### The biaxial strain in the (110) plane that gives V3As (Pm-3n) a chosen minimum optical phonon frequency

For V3As (Pm-3n), the aim is to locate the biaxial strain in the (110) plane at which the minimum optical phonon frequency equals 148.97 cm⁻¹ within 0.50 cm⁻¹. The runs below were done with r2SCAN in the unnamed plane-wave code. For this question the available runs cover 0, +0.5, +1 and +1.5 % only.

At 0 %, the starting point, the calculation yields 155.34 cm⁻¹. Too high at the extreme setting, so the next run moves inward. At +0.5 % the result is 152.24 cm⁻¹.

A linear estimate from the last two results puts the target near +1.03 %, so the next run is at +1 %, the closest setting available, and gives 148.99 cm⁻¹. The result lies within the allowed deviation from the target, so the search ends after three runs.